We have 12 crystals that contain manganese. We look for one with a maximum atomic spin moment of 2.105 μB, within 0.070 μB. Each candidate is calculated separately with PBE, using the unnamed code. The structures used here come from an earlier relaxation with PBEsol.

Earlier calculations give the density of states near the Fermi level of each candidate. They are listed below.

| candidate | structure | DOS within 0.2 eV of the Fermi level (states/eV per atom) |
|---|---|---|
| BaMnGe2 | I4/mmm | 0.70 |
| MnGaNi2 | Heusler | 0.68 |
| Mn3Cu2PtSb3 | P3m1 | 0.39 |
| Mn3PtRu2Sb3 | P3m1 | 0.66 |
| MnFeNi6 | Fm-3m | 0.75 |
| Mn3Ni2PtSb3 | P3m1 | 0.25 |
| Mn3Co2PtSb3 | P3m1 | 0.43 |
| MnGaFeAs | P2_1 | 0.63 |
| LaMnZn2 | P4/mmm | 0.77 |
| Mn3Au2PtSb3 | P3m1 | 0.31 |
| Mn7Co | Cmmm | 1.53 |
| BaMnSn2 | I4/mmm | 0.81 |

Earlier results for crystals that contain manganese show that those with a higher density of states near the Fermi level mostly have a smaller maximum atomic spin moment. We use this to choose the next candidate.

For MnFeNi6, the first candidate, we get 3.108 μB. The result lies above the target. So we turn to Mn7Co, which has a higher density of states near the Fermi level of 1.53 states/eV per atom. Its value is 2.119 μB. This crystal meets the target of 2.105 μB. We stop after two runs.